The task is to find a crystal with a transverse speed of sound of 3.4 km/s, within 0.1 km/s. There are 13 crystals that contain magnesium to choose from. We calculate them one by one with MACE-MPA-0 in MACE 0.3.16.

The known values of the mean atomic mass are these:

| candidate | structure | mean atomic mass (u) |
|---|---|---|
| Mg3Ni3P4 | P-43m | 37.29 |
| Mg2GaIn3O8 | R-3m | 42.20 |
| MgZn4S5 | Imm2 | 44.61 |
| MgCdTe2 | I-42d | 97.98 |
| MgTiO3 | cubic perovskite | 24.03 |
| Li2MgHg | P4/mmm | 59.69 |
| CaMgPt3O8 | R3m | 59.82 |
| Mg2Zn2SiSnO8 | Imm2 | 32.44 |
| Mg7Ti | Fm-3m | 27.25 |
| Mg3Ge2O7 | Cmc2_1 | 27.51 |
| MgCdSeS | Pmm2 | 61.94 |
| Mg2FeB6 | C2/m | 18.81 |
| Mg3Al | Cu3Au type | 24.97 |

The mean atomic mass helps us here. In earlier results for crystals that contain magnesium, crystals with a higher mean atomic mass mostly had a lower transverse speed of sound. The first candidate is Mg3Ni3P4. Its transverse speed of sound comes out as 2.6 km/s. The value is below the target. Next comes MgTiO3, whose mean atomic mass is lower at 24.03 u. The result is 4.6 km/s. A linear estimate through the two most recent results gives a mean atomic mass of about 31.99 u. Of the candidates still available, Mg2Zn2SiSnO8 lies nearest at 32.44 u, and its result is 3.4 km/s. This is the crystal we want. It took three runs to find it.